# Matching a required mean nearest-neighbour distance within a set of crystals of space group Cm

Using CP2K 2026.2 at the PBE level, I search 13 crystals of space group Cm for a mean nearest-neighbour distance of 2.5908 Å, with a tolerance of 0.0200 Å, calculating one candidate at a time.

I use the known mean atomic mass of the candidates, given below, to guide the search.

```
candidate,mean atomic mass (u)
K2Pt4Se3S3,99.3
Ta4WMoC2N4,90.3
SiGe2PbS5,60.1
Bi2TeC,139.4
Si4Ge7Pb3,88.7
GeSnSb2Se5,92.2
ZnCd4Te2Se2S,96.0
Ga3InP4,56.0
Ge4SnTe5,104.7
AlGa2InSb4,96.0
Si2Ge3Pb,80.2
Hf5P2CN2,99.4
AlInO3,38.0
```

I guide the selection by a trend seen in earlier results for crystals of space group Cm: a higher mean atomic mass mostly comes with a larger mean nearest-neighbour distance. I begin with SiGe2PbS5 and find a mean nearest-neighbour distance of 2.3716 Å. The value lies below the target, so I select Si2Ge3Pb, with a higher mean atomic mass of 80.2 u. I find 2.4797 Å. A straight line through the last two results puts the target at a mean atomic mass of about 100.9 u. Of the remaining candidates, Hf5P2CN2 (99.4 u) comes closest and gives 2.2755 Å. Contrary to the rule of thumb, Hf5P2CN2 lies further from the target, which shows that the mean atomic mass alone does not decide the outcome. Since the value is too low, the next candidate should have a higher mean atomic mass. I take Bi2TeC (139.4 u), which yields 2.5956 Å. The value agrees with 2.5908 Å within the tolerance, so this crystal is the answer to the search.